At which biaxial strain in the (001) plane does the in-plane stress of Si5GeN8 (Pm) come to 4.6 GPa, within 0.6 GPa? This is determined with PBE in VASP. Runs exist for -1.5, -0.75, +0.75 and +1.5 % and for no other setting.

We start at +1.5 %, which gives 6.2 GPa. The result is too high. It is known that more stretching needs more tensile stress, which points to +0.75 %. The run at +0.75 % gives 3.2 GPa. The target of 4.6 GPa falls between the results for +0.75 % and +1.5 %, two adjacent settings, and no available setting reaches it within tolerance. The closest run is +0.75 %, giving 3.2 GPa. Straight-line interpolation puts the target at roughly +1.10 %.